At what share of N replaced by As does AlN (wurtzite) attain an extinction coefficient at 193 nm of 2.39, to within 0.09? Calculations with r2SCAN (shifted to the HSE06 gap) in VASP are used to answer this. Calculations are available only at the following settings: 0, 16.7, 50, 83.3 and 100 %.

The search begins at 100 %, where the result is 2.97.

The initial calculation was made at an extreme setting and produced a value above the target. This leaves only settings on one side, and the search proceeds to 50 %, for which the result is 2.23.

The target lies between the results at 50 % and 100 %, so the next run is made at 83.3 %, between the two. It gives 2.69.

The adjacent settings 50 % and 83.3 % enclose the target of 2.39 between their results, and no further setting lies between them. Neither result is within the tolerance. The closest result is that of 50 %, 2.23, and a straight line between the two reaches the target near 62 %.